Using VASP with PBE+TS, we calculate the density of 11 crystals of three elements, one at a time, looking for a value of 6.609 g/cm³ within 0.200 g/cm³. We already know the mean atomic mass of all the candidates. The values are listed below.

```
candidate                  mean atomic mass (u)
CaMn2P2 (P-3m1)                           42.38
BiClO (P4/nmm)                            86.81
Sr3SnO (Pm-3m)                            79.51
NaCrO2 (R-3m)                             26.75
Ti3AlC (Pm-3m)                            36.52
BaTiO3 (P4mm)                             46.64
RbCdF3 (cubic perovskite)                 50.97
BPO4 (I-4)                                17.63
YNi2P2 (I4/mmm)                           53.65
NaCN (Imm2)                               16.34
SrAuSi3 (I4mm)                            73.77
```

Among crystals of three elements, a higher mean atomic mass has mostly gone with a higher density in earlier results. This helps us decide which candidate to try.

The first candidate is Ti3AlC, whose density comes out at 4.452 g/cm³.

Too low. A higher mean atomic mass should help, so SrAuSi3 is next, with a mean atomic mass of 73.77 u. It gives 6.554 g/cm³.

This crystal meets the requirement, so no further candidates need to be checked.